The task is to find, among 13 crystals with the half-Heusler structure, one with a mean nearest-neighbour distance of 3.02 Å, give or take 0.02 Å. Each candidate is calculated in turn with PET-OMat-S in UPET.

The mean atomic mass of each candidate is known in advance, as the table shows:

| candidate | mean atomic mass (u) |
|---|---|
| NiSiC | 32.93 |
| TaGaPt | 148.58 |
| NiSiAs | 53.90 |
| MnPtAs | 108.31 |
| TmNiSb | 116.46 |
| PdRuGe | 93.37 |
| HfCoBi | 148.80 |
| LaPtBi | 180.99 |
| NiRuSi | 62.62 |
| LiMgAs | 35.39 |
| MgAuSn | 113.33 |
| HoPtSb | 160.59 |
| ZrPdGe | 90.09 |

Past calculations on crystals with the half-Heusler structure point to a trend. A higher mean atomic mass mostly comes with a larger mean nearest-neighbour distance. This guides the choice of candidates.

First up is NiSiC, with a result of 2.19 Å.

The result falls short. We turn to a crystal with a higher mean atomic mass: LaPtBi, at 180.99 u. Its result is 3.02 Å.

That result is close enough to the target of 3.02 Å. The search ends with this crystal.